Here the strain along [100] under uniaxial stress is varied until the calculated mean nearest-neighbour distance of FeCoNiPd (Pmmm) lies within 0.0008 Å of 2.5192 Å. All runs use PBEsol in VASP. The available settings are -3, -2, -1 and 0 %, and runs at any other setting are not possible.

At 0 %, the starting point, the result is 2.5246 Å. The value obtained so far is too high. Because stretching a crystal usually moves its atoms apart, the search moves to -1 %, which gives 2.5195 Å. This meets the target within the allowed tolerance, and the search ends with two runs in total.